We look for the pressure that gives CoRh2O4 (spinel) a density of 7.11 g/cm³, to within 0.01 g/cm³, using PBE in VASP. We can run the calculations only at 0, 2, 4 and 6 GPa.

At 0 GPa the calculation returns 6.96 g/cm³. So far the value is too low, and pressure raises the density. This points to 2 GPa as the next setting. It gives 7.04 g/cm³. From the last two runs a straight line gives roughly 3.8 GPa. We take 4 GPa as the nearest setting. Result: 7.11 g/cm³. The result falls within the tolerance, and the search ends.